The in-plane stress of Hg6TeSe3S2 (P3m1) was to be brought to -1.17 GPa, within 0.20 GPa, by choosing the biaxial strain in the (0001) plane. Each run used r2SCAN in the unnamed plane-wave code. Runs were possible only at -2, -1, +1 and +2 %.

Run 1 was made at +1 % and gave 0.80 GPa. The value so far was too high. Since more stretching needs more tensile stress, the next run used -1 %, which gave -0.80 GPa. The result moved toward the target but fell short. A run further on, at -2 %, gave -1.61 GPa. Results for the neighbouring settings -2 % and -1 % fell on either side of -1.17 GPa, both outside the tolerance, so no setting was found. Interpolating linearly gave about -1.5 %. The closest run was -1 %, with -0.80 GPa.